We look for the shear strain between [010] and [001] at which Si3GeO8 (Immm) has an effective hole mass of 1.34 mₑ, within 0.01 mₑ. The runs use PBE in VASP. Calculations exist for 0, +1.5, +3 and +4.5 % and for no other settings.

We start at 0 %. The result is 1.29 mₑ. The first run used an end setting and gave a value that was too low. Only settings on one side remain. The next is +1.5 %, which gives 1.32 mₑ.

The linear estimate is about +2.5 %. We use +3 %, the nearest setting, and obtain 1.34 mₑ. The result meets the tolerance. We stop here.